**Finding the biaxial strain in the (001) plane that gives GaBAs2 (P-4m2) the wanted in-plane stress**

For GaBAs2 (P-4m2), the aim was to find the biaxial strain in the (001) plane at which the in-plane stress reaches 3.809 GPa, to within 0.400 GPa. The calculations were made with PBEsol in Quantum ESPRESSO. The calculations can only be carried out at -2.4, -1.2, +1.2 and +2.4 %, so the answer is limited to these settings.

A first run at −2.4 % gave a value of −4.755 GPa. It is known that more stretching needs more tensile stress. As the value was too low, the next run used +1.2 %, and the result was 1.984 GPa. A linear estimate based on the last two runs gives about +2.2 %, so I took the nearest available setting, +2.4 %. It gave 3.794 GPa. With this result the target is met within the tolerance, after three runs.

All runs referred to so far appear in the table below, in the sequence in which they were performed.

| strain (%) | in-plane stress (GPa) |
|---|---|
| −2.4 | −4.755 |
| 1.2 | 1.984 |
| 2.4 | 3.794 |